Using PBEsol in VASP 6.6.1, we look for the biaxial strain in the (001) plane that brings the volume per atom of AlGaIn4As6 (Cm) to 26.58 Å³, within 0.06 Å³. Any answer must be taken from the settings that can actually be run, which are -1.6, -0.8, 0, +0.8 and +1.6 %.

Starting at 0 %, the result is 26.34 Å³. As stretching a crystal usually gives it more volume, and the result so far is too low, +0.8 % is tried next. It yields 26.61 Å³. That is within the tolerance, and the search is complete. If we interpolate between the runs, exactly 26.58 Å³ corresponds to about +0.711 %.